BiVO4 (I4_1/amd) and biaxial strain in the (100) plane: a step-by-step search for a wanted mean nearest-neighbour distance

This search asks which biaxial strain in the (100) plane gives BiVO4 (I4_1/amd) a mean nearest-neighbour distance of 1.8571 Å, with a tolerance of 0.0003 Å. The answer comes from a series of calculations with MACE-MPA-0 in MACE 0.3.16. Only -1.6, -0.8, 0, +0.8 and +1.6 % are available as settings for the runs, and any answer must be chosen from among them.

To get started, we calculate at 0 % and obtain 1.8560 Å. Because the current value is too low, we need to push it the other way. Here a basic physical fact helps: stretching a crystal usually moves its atoms apart. Following it, we choose +0.8 % and obtain 1.8572 Å.

The result lies within the tolerance, which means the search is finished. Reaching 1.8571 Å took two runs. For a more precise answer, interpolation between the runs puts exactly 1.8571 Å at about +0.733 %.